**Finding the share of S replaced by Bi at which Mg2InAgS4 (I-42m) reaches a target lattice parameter a**

At which share of S replaced by Bi does the lattice parameter a of Mg2InAgS4 (I-42m) reach 5.84 Å, within 0.01 Å? We answer this with PET-OMat-S calculations in UPET. The available settings are 0, 5, 12.5 and 25 %. Runs at any other setting are not possible.

The first setting is 5 %. It gives 5.88 Å. Too high. With only one point, the direction is unclear. A run at 0 % gives 5.84 Å. This meets the target. The search is over after two runs.